Which biaxial strain in the (11-20) plane brings the volume per atom of Ga2O3 (R-3c) to 10.022 Å³, within 0.010 Å³? Calculations with PBE in VASP 6.6.1 can answer this. Please keep in mind that only -1.5, -1, -0.5 and 0 % can be computed. Intermediate settings are not accessible.

At 0 %, the calculation gives 10.107 Å³.

Because stretching a crystal usually gives it more volume, and the current value is too high, the appropriate next step is -0.5 %. The run there gives 10.045 Å³.

Since the previous step helped but did not suffice, -1.5 % was tried next and gave 9.921 Å³.

The next setting, -1 %, lies between -1.5 % and -0.5 %, whose results bracket the target. It gave 9.983 Å³.

Between -1 % and -0.5 %, two adjacent settings, the result passes the target of 10.022 Å³, but neither lies within the tolerance. The search therefore concludes without a match. The nearest result is that of -0.5 %, at 10.045 Å³, and a straight line between the two results suggests the target would be reached at approximately -0.69 %.